**Finding the biaxial strain in the (0001) plane for a target in-plane stress in Zn4CdSe3S2 (R3m)**

We look for the biaxial strain in the (0001) plane that brings the in-plane stress of Zn4CdSe3S2 (R3m) to 1.6 GPa (tolerance 0.3 GPa), calculating with HSE06 in VASP. Runs are only possible at the settings -2.4, -1.2, +1.2 and +2.4 %.

The search begins at −2.4 %, with a result of −3.2 GPa. The value so far is too low. Since more stretching needs more tensile stress, the next setting is −1.2 %, which gives −1.5 GPa. From a linear estimate the target lies at about +1.0 %. Running at the nearest setting, +1.2 %, yields 1.5 GPa. The result lies within the tolerance, and the search ends after three runs.